Among 11 crystals with the wurtzite structure, we looked for one with a transverse speed of sound of 4.1 km/s, allowing 0.2 km/s, and evaluated the candidates one by one with GFN1-xTB in tblite.

For each candidate the mean nearest-neighbour distance is already known from earlier calculations:

```
candidate  mean nearest-neighbour distance (Å)
AlAs                                     2.415
InP                                      2.588
BP                                       1.979
SiGe                                     2.465
CuI                                      2.682
AlP                                      2.407
GeC                                      2.005
BeSe                                     2.227
CuBr                                     2.515
BN                                       1.564
CuCl                                     2.385
```

Since crystals with the wurtzite structure with a larger mean nearest-neighbour distance have mostly shown a lower transverse speed of sound in earlier results, the candidates are chosen with this in mind.

A first calculation for BP yields a transverse speed of sound of 6.9 km/s.

This is too high, so we turned to a crystal with a larger mean nearest-neighbour distance: CuCl, whose mean nearest-neighbour distance is 2.385 Å, gives 1.8 km/s.

Joining the last two results by a straight line suggests a mean nearest-neighbour distance of roughly 2.202 Å. The closest remaining candidate is BeSe, at 2.227 Å, which yields 4.0 km/s.

With this the target of 4.1 km/s is met within the tolerance, and this crystal is the answer.